Among 13 crystals of space group Cm, one with a minimum optical phonon frequency of 30 cm⁻¹ ± 5 cm⁻¹ is sought. Each candidate is calculated in turn, using PET-OMAD-S in UPET 0.3.1. Earlier calculations give the following values of bulk modulus for the candidates.

| candidate | bulk modulus (GPa) |
|---|---|
| TaAl7CuW2 | 148.02 |
| Ga6Sb5As | 50.03 |
| Si3Ge5Sn2 | 63.47 |
| Sr4IBr7 | 13.63 |
| Si5Ge6Sn | 70.90 |
| In6SbAs5 | 51.29 |
| Zr3Nb3CN5 | 254.72 |
| HfTaC2 | 269.12 |
| Si9GeC2 | 107.27 |
| Ga3In3Sb5P | 47.61 |
| NaLaZn2Ag2 | 53.38 |
| Zn2Cd2Te3S | 47.85 |
| InB2N3 | 156.60 |

Among crystals of space group Cm, a higher bulk modulus mostly goes with a higher minimum optical phonon frequency, according to earlier results. The search uses this.

1. First candidate: Si5Ge6Sn. Its minimum optical phonon frequency is 46 cm⁻¹.
2. Above target. Zn2Cd2Te3S, whose bulk modulus is lower at 47.85 GPa, gives 31 cm⁻¹.

This crystal satisfies the search for 30 cm⁻¹. Total: two runs.